Which of the crystals that contain barium has the Young's modulus we need

To find which of 12 crystals that contain barium has a Young's modulus within 9.0 GPa of 216.6 GPa, I calculated the candidates in turn with PET-MAD-S 1.6, using UPET.

For each candidate, the volume per atom is known from calculations done before:

```
candidate    structure  volume per atom (Å³)
BaHfZn2         P4/mmm                 23.69
Ba4SrAl9           R3m                 27.30
Ba2Ag2BiAs       P-6m2                 30.57
BaSrZn2N2F2     P2_1/m                 15.20
BaSrSi12          Amm2                 19.56
BaMgBr2F2           Cm                 23.55
Ba2ZrTiO6        Fm-3m                 13.73
Ba2SrS3           Immm                 31.26
BaSrSi4           P2/m                 24.51
Ba4CdHgSn2        R-3m                 37.70
Ba3SeS2          P-6m2                 34.12
BaSrVGaO6        F-43m                 11.87
```

The choice was guided by earlier results on crystals that contain barium: those with a larger volume per atom mostly have a lower Young's modulus.

1. I started with BaSrVGaO6, whose Young's modulus came out at 268.1 GPa.
2. That was too high. I tried BaSrZn2N2F2 next, with a volume per atom of 15.20 Å³, which is larger, and found 80.2 GPa.
3. From a linear estimate based on the last two results, the target should be near a volume per atom of 12.78 Å³. The closest remaining candidate is Ba2ZrTiO6, at 13.73 Å³, which gave 257.5 GPa.

I've now made three runs in total and found no crystal that fits. Given the rule I followed in choosing candidates, the results point to a volume per atom somewhere from 13.73 Å³ to 15.20 Å³, yet no remaining candidate sits in that interval. Ba2ZrTiO6 came nearest, with 257.5 GPa.